# Selecting a crystal from the crystals of space group C2 by its band gap

To find a crystal among 9 crystals of space group C2 with a band gap of 6.56 eV (within 0.20 eV), candidates were calculated one after another at the HSE06 level using VASP. The crystal structures used in these calculations had previously been relaxed at the PBE level. The table below gives the known mean atomic mass for all candidates.

```json
[
  {"candidate": "In2Cu2TeSe2S", "mean atomic mass (u)": 84.29},
  {"candidate": "ScAlSi2O7", "mean atomic mass (u)": 21.83},
  {"candidate": "SiSn3S8", "mean atomic mass (u)": 53.39},
  {"candidate": "Al2AsP", "mean atomic mass (u)": 39.96},
  {"candidate": "Li4AlGa2InO8", "mean atomic mass (u)": 27.31},
  {"candidate": "HfSi2O6", "mean atomic mass (u)": 36.74},
  {"candidate": "ZrSi2O6", "mean atomic mass (u)": 27.04},
  {"candidate": "HfTi2O6", "mean atomic mass (u)": 41.14},
  {"candidate": "TiSi2O6", "mean atomic mass (u)": 22.23}
]
```

Earlier results for crystals of space group C2 show that those with a higher mean atomic mass mostly have a smaller band gap. This guides the choice among the candidates.

For the first candidate, In2Cu2TeSe2S, the calculation gives 0.76 eV.

The value lies below the target, and the next candidate, Li4AlGa2InO8, has a lower mean atomic mass of 27.31 u. It yields 4.45 eV.

Since the result falls short of the target, we moved to a lower mean atomic mass and calculated ScAlSi2O7 (21.83 u), obtaining 6.52 eV.

With this result, the search has found the crystal it was looking for, after three runs.